At what strain along [001] under uniaxial stress does the volume per atom of Ba2ZrHfO6 (P4/mmm) reach 15.158 Å³, within 0.010 Å³? We answer this with PBE calculations in CP2K. Only a fixed set of settings can be run: 0, +0.75, +1.5 and +2.25 %.

We start at 0 %. The result is 15.051 Å³. With the value too low, we look to what we know: stretching a crystal usually gives it more volume. This points to +0.75 %, which gives 15.117 Å³. A straight line through the last two runs reaches the target at about +1.22 %. The nearest available setting is +1.5 %. It gives 15.181 Å³. Here the search ends without a match. Between the neighbouring settings +0.75 % and +1.5 %, the results bracket 15.158 Å³. Neither is close enough. The closer one is +1.5 %, at 15.181 Å³. A straight-line estimate puts the target at roughly +1.23 %.